I wanted one of 13 crystals of space group P4/nmm that contain germanium with a formation energy of -0.355 eV/atom, within 0.030 eV/atom. The candidates were calculated one by one with SevenNet-0 in SevenNet.

From earlier calculations we already know the volume per atom of every candidate:

```
candidate   volume per atom (Å³)
Th2SiGeTe2                  27.1
NiRuGe                      13.4
ThPt2Ge2                    19.4
TiGeSb                      19.1
NiSiGe                      14.6
CaNiGe                      19.4
PdIrGe                      15.7
NiPd2RuGe2                  14.6
NiPdGe                      13.9
PdRuGe                      15.3
CoSiGe                      13.9
MnAlGe                      15.1
ThNi2Ge2                    16.9
```

The earlier results for crystals of space group P4/nmm that contain germanium point to a trend: a larger volume per atom mostly goes along with a lower formation energy. That's what guides the choice here.

I started with PdRuGe, which gives -0.315 eV/atom. Since the result is above the target, I picked a crystal with a larger volume per atom, PdIrGe with 15.7 Å³, and got -0.366 eV/atom. It's within the tolerance, so this is the one. Total: two runs.